**Finding a crystal with a chosen formation energy among crystals that contain titanium**

Among 9 crystals that contain titanium, one with a formation energy of -1.8538 eV/atom, within 0.0600 eV/atom, is to be found. Candidates are calculated one by one with PBE in SIESTA 5.4.2. The table below lists the volume per atom for each candidate, taken from earlier calculations.

| candidate | volume per atom (Å³) |
|---|---|
| TiSnS4 (Imma) | 22.8 |
| Ti2ZnNiO6 (R3) | 10.4 |
| TiGeN2 (R-3m) | 11.3 |
| ZrTiN2 (P-6m2) | 11.0 |
| TiTaNb2 (P4mm) | 17.9 |
| ZrTi2Nb2N5 (Cm) | 10.7 |
| TiTaN (P3m1) | 13.0 |
| HfTi5N6 (P-6m2) | 10.1 |
| TiTaAl2 (Pmmm) | 16.5 |

Among crystals that contain titanium, a larger volume per atom mostly goes with a higher formation energy, according to earlier results. This helps us choose the next candidate. The first candidate is TiTaNb2, and its formation energy comes out as 0.0333 eV/atom. This is too high, so we turn to a crystal with a smaller volume per atom: HfTi5N6, with 10.1 Å³. It gives -1.8281 eV/atom. Since this crystal meets the target, the search is finished after two runs.